# Which of the crystals that contain silicon meets a target Debye temperature

Among 12 crystals that contain silicon, which one reaches a Debye temperature of 471.44 K, within 10.00 K? Calculations with PET-OMAD-S in UPET go through them one at a time. Here is the volume per atom for each candidate, taken from earlier calculations.

```
candidate,volume per atom (Å³)
Ni4Si5Ge3 (P-43m),13.85
Pt6SiGe2 (P-6),14.92
Si8GeSn (P1),21.42
Si3Pb (Fmm2),25.60
HfTiSi4 (F222),14.88
ZnSiSb2 (I-42d),27.07
WMoSi2Ge2 (Cmmm),14.10
ZrSi (Pnma),17.29
Si8Sn3C (Cm),20.96
Si9GeSnC (Cm),19.31
Si4SnC (P1),17.96
SiC (P6_3mc),10.35
```

Among crystals that contain silicon, a larger volume per atom has mostly gone with a lower Debye temperature in earlier results. That is used here to pick candidates.

For the first candidate, Si8Sn3C, the calculated Debye temperature is 396.53 K. The result is below the target. Moving to a smaller volume per atom, we try Si4SnC (17.96 Å³), which gives 476.54 K. This crystal meets the target, so the search is done.